We searched 12 films with (111) faces for a density of states near the Fermi level of 1.00 states/eV per atom within 0.05 states/eV per atom, running PBE in SIESTA on one candidate at a time.

Earlier calculations had given the mean nearest-neighbour distance for every candidate, as listed below.

| candidate | crystal structure | film | mean nearest-neighbour distance (Å) |
|---|---|---|---|
| Co3Ru2(111) | – | 10 Å, Ru at the surface | 2.44 |
| Ti4Ta2Ni3(111) | – | 10 Å, Ta at the surface | 2.50 |
| Ti4Ni3Mo2(111) | – | 10 Å, Mo at the surface | 2.45 |
| Ag(111) | fcc | 12.0 Å | 2.92 |
| Ni2Cu3(111) | – | 10 Å, Ni at the surface | 2.51 |
| Cu3Au2(111) | – | 10 Å, Au at the surface | 2.52 |
| Ru(111) | fcc | 10.9 Å | 2.63 |
| Ti2Ni(111) | – | 10 Å, Ti at the surface | 2.50 |
| Cu3Ag2(111) | – | 10 Å, Ag at the surface | 2.52 |
| Cu(111) | – | 10 Å, Cu at the surface | 2.52 |
| NiSi2(111) | fluorite | 15.7 Å | 2.35 |
| MnNi3(111) | Cu3Au type | 8.2 Å | 2.48 |

The choice was guided by earlier results for films with (111) faces: a larger mean nearest-neighbour distance mostly went with a lower density of states near the Fermi level.

We started with Ti4Ni3Mo2(111), which gave 1.45 states/eV per atom.

This was too high, so the next candidate had a larger mean nearest-neighbour distance: Cu3Au2(111), at 2.52 Å. It gave 0.28 states/eV per atom.

Following a straight line through the last two points to a mean nearest-neighbour distance of about 2.48 Å, we chose MnNi3(111) (2.48 Å). The result was 1.00 states/eV per atom.

This was the crystal the search had been looking for, found after three runs.